This section determines the biaxial strain in the (0001) plane required for InSe (P6_3/mmc) to reach a mean nearest-neighbour distance of 2.637 Å within 0.001 Å. All runs were performed in VASP 6.6.1 at the r2SCAN+D4 level. Calculations are available only at -2, -1, 0 and +1 %.

Starting at +1 % gave 2.656 Å. Because stretching a crystal usually moves its atoms apart, a result that is too high indicates on which side the next setting lies. 0 % was therefore run, giving 2.646 Å.

A linear estimate from the last two results places the target near −0.9 %. The closest available setting is −1 %, which gave 2.637 Å. With this result inside the tolerance, the search was concluded after three runs.